# Screening films with (11-20) faces that contain sulfur by ionisation energy

Which of 15 films with (11-20) faces that contain sulfur has an ionisation energy of 4.983 eV, within 0.070 eV? We calculated the ionisation energy for one candidate at a time with HSE06@PBE in GPAW 26.7.0. The crystal structures had been relaxed beforehand with PBE. The table gives the band gap of each candidate, taken from earlier calculations.

| candidate | crystal structure | film | band gap (eV) |
|---|---|---|---|
| Mg2SeS(11-20) | P3m1 | 10.4 Å | 3.927 |
| Zn2SeS(11-20) | R3m | 3.9 Å | 3.648 |
| KBiS2(11-20) | R-3m | 8.3 Å | 2.722 |
| LiNbS2(11-20) | P6_3/mmc | 8.4 Å | 0.510 |
| CdHgS2(11-20) | P3m1 | 6.3 Å | 2.472 |
| Cd2TeS(11-20) | – | 8 Å, Te at the surface | 2.555 |
| Zn3Se2S(11-20) | P3m1 | 4.0 Å | 3.550 |
| CdPbSeS(11-20) | R3m | 4.1 Å | 2.688 |
| KYS2(11-20) | R-3m | 4.1 Å | 4.084 |
| Zn6Cd2TeS7(11-20) | – | 8 Å, Te at the surface | 3.198 |
| Cd2SeS(11-20) | R3m | 8.6 Å | 2.259 |
| Al2CS(11-20) | P3m1 | 5.2 Å | 1.651 |
| MgCd2SeS2(11-20) | P3m1 | 8.4 Å | 2.837 |
| Mg3Se2S(11-20) | P3m1 | 6.2 Å | 3.600 |
| MgZnSeS(11-20) | P3m1 | 16.1 Å | 3.126 |

Going by earlier results for films with (11-20) faces that contain sulfur, candidates with a larger band gap should mostly have a higher ionisation energy, so the choice is made on that basis.

Starting with Mg3Se2S(11-20), we obtain 6.609 eV. The result is above the target, so we moved to Al2CS(11-20), whose band gap is smaller at 1.651 eV. It gives 5.026 eV. That identifies the crystal sought, and no further candidates are needed.